# Screening of crystals that contain lead for volume per atom

The aim is to find, among 11 crystals that contain lead, one with a volume per atom of 26.3 Å³ to within 0.7 Å³. Candidates are calculated one after another using PET-OMAD-S in UPET.

For all candidates, the mean atomic mass is known already, as listed here.

| candidate | structure | mean atomic mass (u) |
|---|---|---|
| GePbTeS | Pmm2 | 109.87 |
| Ge9Pb | Cm | 86.09 |
| Pb2SeS | Fd-3m | 131.36 |
| GeSn2Pb4C | P3m1 | 143.86 |
| CsLiPb2Br6 | P4/mmm | 103.37 |
| PbO2 | Pa-3 | 79.73 |
| CdPb3Se3S | R3m | 125.37 |
| BaHf2PbO6 | P4/mmm | 79.75 |
| CdSnPbS3 | I4mm | 89.08 |
| GePb3C2 | Cmc2_1 | 119.71 |
| HgPb2TeS2 | P3m1 | 134.45 |

Among crystals that contain lead, a higher mean atomic mass has mostly gone with a larger volume per atom in earlier results. The choice of candidate follows this.

For the first candidate, Pb2SeS, the volume per atom comes out as 27.1 Å³. Because the last result is too high, CdPb3Se3S is chosen next for its lower mean atomic mass, 125.37 u. It yields 26.1 Å³. Since its value falls within the tolerance, this crystal is the one sought.